The pressure at which InNi2 (P6_3/mmc) reaches a given change in volume per atom

Let us ask at what pressure the change in volume per atom of InNi2 (P6_3/mmc) equals −2.32 %, allowing a tolerance of 0.20 %. The answer comes from calculations with PBEsol, made in VASP 6.6.1. For this question the available settings are 1.5, 3, 4.5 and 6 GPa, and the answer must be drawn from among them.

The search starts at 6 GPa, where the calculation gives −3.45 %. The first run used a setting at one end of the available range, and its value came out too low. Only the settings on one side of it therefore remain, and the next is 4.5 GPa, which gives −2.63 %. The direction was right but the distance too small. The next run, at 3 GPa, gives −1.80 %. Between the results for 3 GPa and 4.5 GPa, which are neighbours among the available settings, lies the target of −2.32 %. Neither result falls within the tolerance, so no setting satisfies the search. The nearer is 4.5 GPa, giving −2.63 %, and a straight line between the two results would reach the target at about 3.9 GPa.